Using PET-OMat-S in UPET, we look for the biaxial strain in the (100) plane at which Lu2CoRhC2 (Pmmm) reaches a strain normal to the plane of -0.32 %, allowing 0.06 % either way. The available settings are -1.5, -0.75, +0.75 and +1.5 %, and no others can be run.

We start at +1.5 % and get -0.62 %.

We know that a crystal that is stretched in a plane usually gets thinner across it. With the current value too low, that points toward +0.75 %, which comes out at -0.32 %. That lands within the tolerance, so we are done after two runs.